The aim is the pressure at which CoPt (WC type) has a lattice parameter c of 4.210 Å (tolerance 0.003 Å). Runs were done with PET-OMat-S in UPET 0.3.1. The setting can only take the values 0, 2, 4, 6 and 8 GPa.

The initial calculation at 2 GPa gives 4.243 Å. The value so far is too high. Since pressure usually shortens the lattice parameters, the next setting to try is 4 GPa, which gives 4.227 Å. Fitting a line through the last two results puts the target near 6.1 GPa. I ran the nearest setting, 6 GPa: 4.211 Å. That is within the tolerance of the target, so the search stops here after three runs.

The full list of runs, in order of execution:

| pressure (GPa) | c (Å) |
|---|---|
| 2 | 4.243 |
| 4 | 4.227 |
| 6 | 4.211 |